Searching crystals of space group I2_12_12_1 for one with the wanted density

The question was which of 11 crystals of space group I2_12_12_1 has a density of 7.1 g/cm³, to within 0.1 g/cm³. I calculated the density for one candidate at a time with r2SCAN in the unnamed plane-wave code.

The mean atomic mass of each candidate, which was already available, is shown in the table that follows.

```json
[
  {"candidate": "MgGeAsP", "mean atomic mass (u)": 50.7},
  {"candidate": "ZnHg2Te3", "mean atomic mass (u)": 141.6},
  {"candidate": "MgSiSbAs", "mean atomic mass (u)": 62.3},
  {"candidate": "MgPbAsP", "mean atomic mass (u)": 84.4},
  {"candidate": "Zn2HgTe3", "mean atomic mass (u)": 119.0},
  {"candidate": "MgSnAsP", "mean atomic mass (u)": 62.2},
  {"candidate": "SiGe2SnC4", "mean atomic mass (u)": 42.5},
  {"candidate": "MgSiAsP", "mean atomic mass (u)": 39.6},
  {"candidate": "SbNO", "mean atomic mass (u)": 50.6},
  {"candidate": "ZnSiSbAs", "mean atomic mass (u)": 72.5},
  {"candidate": "ZnGeAsP", "mean atomic mass (u)": 61.0}
]
```

Past results for crystals of space group I2_12_12_1 show the mean atomic mass and density rising together for the most part, with a higher mean atomic mass generally meaning a higher density. That shaped the order of the search.

First up was MgSiSbAs, at 3.9 g/cm³. The value falls short, which calls for a higher mean atomic mass. ZnHg2Te3, with 141.6 u, gave 7.9 g/cm³. Going by a straight line through the last two results, the target should lie at a mean atomic mass near 125.7 u. I chose Zn2HgTe3 (119.0 u), the closest of those not yet tried, and got 7.1 g/cm³. So this is the crystal in question, and the search ended after three runs.